# Selecting from crystals of space group Pa-3 by volume per atom

Using PBEsol in GPAW, we calculate the volume per atom of 15 crystals of space group Pa-3 one by one until a value of 13.9 Å³, within 0.6 Å³, is found.

The mean atomic mass of each candidate is already known and is listed below.

| candidate | mean atomic mass (u) |
|---|---|
| MoAs2 | 81.9 |
| GeO2 | 34.9 |
| FeS2 | 40.0 |
| P2C | 24.7 |
| PtBi2 | 204.3 |
| NiS2 | 40.9 |
| RhTe2 | 119.4 |
| PbO2 | 79.7 |
| RuS2 | 55.1 |
| SnTe2 | 124.6 |
| PtSb2 | 146.2 |
| AlAs | 51.0 |
| MgH2 | 8.8 |
| SnP2 | 60.2 |
| PdSe2 | 88.1 |

Earlier results for crystals of space group Pa-3 show that those with a higher mean atomic mass mostly have a larger volume per atom. This tendency guides the choice among the candidates.

We start with SnP2, which gives 20.7 Å³. With the result above the target, we continue with MgH2, whose mean atomic mass is lower at 8.8 u. It gives 9.1 Å³. The last two results define a straight line that reaches the target at a mean atomic mass of about 30.1 u. The nearest candidate still available is GeO2, with 34.9 u, and its result is 8.7 Å³. The calculation for GeO2 does not follow the rule of thumb, since the result moves away from the target. Other factors besides the mean atomic mass matter, so we continue. With the result below the target, we continue with RuS2, whose mean atomic mass is higher at 55.1 u. It gives 14.5 Å³. The search thus ends with this crystal, which meets the target within the tolerance.